In this exercise we look for the biaxial strain in the (0001) plane at which TaNbCo6 (P-6m2) has a strain normal to the plane of −1.168 %, within 0.100 %. The calculations are done with PBEsol in GPAW 26.7.0. In this exercise the calculations can be carried out only at the settings -2.4, -1.2, +1.2 and +2.4 %, so the answer must be chosen from among these values.

At +1.2 %, the starting point, the result is −0.716 %. So far the value is too high. Since a crystal that is stretched in a plane usually gets thinner across it, the next setting should lie on the side that corrects this, and we therefore try +2.4 %, which gives −1.462 %. Both neighbouring settings, +1.2 % and +2.4 %, miss the target of −1.168 %, one from each side, and neither comes within the tolerance. We therefore take the closer, +2.4 %, with −1.462 %. A linear estimate between the two results suggests that the target would be met at about +1.9 %, a setting not among those available.